Find, with PBEsol in Quantum ESPRESSO, the strain along [001] under uniaxial stress that gives HfO2 (P4_2/nmc) a transverse strain of -0.096 % within 0.020 %. The search is restricted to the settings -2, -1, +1 and +2 %.

A first run at -2 % yields 0.231 %. Because a crystal that is stretched in one direction usually shrinks across it, a value that is too high calls for +1 %. Result: -0.107 %. This lies within the tolerance. Done after two runs. Between the runs, an interpolation puts exactly -0.096 % at about +0.90 %.